**Matching a required ionisation energy within films with (001) faces that contain chlorine**

Sought: one of 16 films with (001) faces that contain chlorine with an ionisation energy of 7.6 eV, within 0.1 eV. Candidates are calculated one at a time with HSE06@PBE in GPAW. Before these calculations, each structure was relaxed with PBEsol.

The band gap of each candidate, known from earlier calculations, is listed below.

| candidate | crystal structure | film | band gap (eV) |
|---|---|---|---|
| Ca3Mg2Cl10(001) | – | 10 Å, Mg at the surface | 6.4 |
| BaCl2(001) | Pnma | 9.4 Å | 6.5 |
| NaClO4(001) | Cmcm | 14.2 Å | 7.6 |
| CsAgCl2(001) | – | 11 Å, Ag at the surface | 4.3 |
| GaCl2(001) | Pnna | 14.2 Å | 4.7 |
| RbCl(001) | rock salt | 13.1 Å | 6.1 |
| K2Na3Cl5(001) | – | 14 Å, K at the surface | 5.9 |
| Ba2Ca3Cl10(001) | – | 10 Å, Ba at the surface | 5.3 |
| CsCl(001) | rock salt | 13.8 Å | 5.9 |
| BiSeCl(001) | Pnma | 11.2 Å | 2.4 |
| KClO4(001) | Pnma | 10.9 Å | 7.6 |
| CaCl2(001) | – | 10 Å, Ca at the surface | 6.4 |
| Sr2Ca3Cl10(001) | – | 10 Å, Sr at the surface | 6.0 |
| LiCl(001) | rock salt | 7.7 Å | 7.0 |
| K4NaCl5(001) | I4/m | 9.2 Å | 6.2 |
| Hg2P3Cl(001) | C2/c | 11.2 Å | 0.6 |

Among films with (001) faces that contain chlorine, those with a larger band gap have mostly had a higher ionisation energy in earlier results, and the search uses this. For NaClO4(001), the first candidate, the ionisation energy is 9.0 eV. The value lies above the target, so GaCl2(001) is chosen for its smaller band gap, 4.7 eV. It yields 7.7 eV. That is close enough to the target, and this crystal is the one looked for.